The maximum atomic spin moment of MnFePdPt (Cmmm) should reach 3.451 μB, within 0.009 μB. The biaxial strain in the (001) plane needed for this is found by PBEsol calculations in VASP. Runs can be made at -2, -1, 0, +1 and +2 % and at no other settings.

A first run at 0 % gives 3.495 μB. The result exceeds the target, but one run cannot show the direction. A second run, at +1 %, yields 3.536 μB. A linear estimate from the last two runs gives about -1.1 %. The closest setting available is -1 %, which yields 3.449 μB. With the target of 3.451 μB met within tolerance, no further run is needed. The search took three runs.

Summary of all runs in order of execution:

| strain (%) | max. spin moment of an atom (μB) |
|---|---|
| 0 | 3.495 |
| 1 | 3.536 |
| -1 | 3.449 |